# Which of the crystals that contain selenium has the wanted basal-plane lattice thermal conductivity at 300 K?

In this exercise we search among 12 crystals that contain selenium for one whose basal-plane lattice thermal conductivity at 300 K is 1.99 W/(m K) within 0.40 W/(m K). Each candidate is calculated in turn with PBEsol in VASP.

For each candidate, the transverse speed of sound has been calculated before, and we gather these values in the table below.

\begin{tabular}{lr}
\hline
candidate & transverse speed of sound (km/s) \\
\hline
NaInSe2 (R-3m) & 2.208 \\
KYSe2 (R-3m) & 2.437 \\
La2SeO2 (P-3m1) & 2.819 \\
MgPb2Se3 (P-3m1) & 1.989 \\
RbLaSe2 (R-3m) & 2.033 \\
MgZn2Se3 (I-4m2) & 2.220 \\
BaSe3 (P-42\_1m) & 2.012 \\
NaYSe2 (R-3m) & 2.434 \\
MgHgSe2 (P-4m2) & 1.581 \\
MgZn2TeSe2 (P3m1) & 2.045 \\
KLiSe (P4/nmm) & 2.363 \\
Ca2MgSe3 (P-3m1) & 2.956 \\
\hline
\end{tabular}

Among crystals that contain selenium, earlier results show that a higher transverse speed of sound mostly goes with a higher basal-plane lattice thermal conductivity at 300 K. This trend helps us decide which candidate to try next.

For MgZn2Se3, our first candidate, the result is 13.45 W/(m K). The value lies above the target, so the next candidate should have a lower transverse speed of sound. We take MgHgSe2, with 1.581 km/s, and obtain 1.98 W/(m K). The result meets the condition, so this is the crystal sought, found after two runs.